The question addressed is at which share of Ge replaced by Sb the maximum gap near the Fermi level of GeTe (sheet) reaches 0.89 eV, within 0.03 eV. This is answered by PBE calculations in GPAW 26.7.0. The runs are limited to 0, 5.56, 12.5 and 25 %, and no other settings can be calculated.

A first run was made at 25 %, giving 0.34 eV. Since the first run, at an extreme setting, gave a value that was too low, the settings on one side only are left. The next run is made with 12.5 %, giving 0.47 eV. Since the last step moved in the right direction but fell short, a run further on, at 0 %, was made and gave 0.88 eV. The result lies within the tolerance of the target, and no further runs are made. In total, three runs were required.